Setting the band gap of Sr2TiO4 (I4/mmm) by variation of strain along [100] under uniaxial stress

At which strain along [100] under uniaxial stress does the band gap of Sr2TiO4 (I4/mmm) reach 2.46 eV, within 0.01 eV? This is determined by calculations with r2SCAN in VASP 6.6.1. Only the settings -1, 0, +1 and +2 % are available for calculation.

At 0 %, 2.43 eV is obtained. This is too low. The direction is not known from one run, so a second run is made at +1 %. It gives 2.40 eV. A straight line through the last two runs reaches the target at about -1.0 %. The nearest available setting, -1 %, gives 2.46 eV. This meets the target of 2.46 eV within the tolerance. No further runs were made.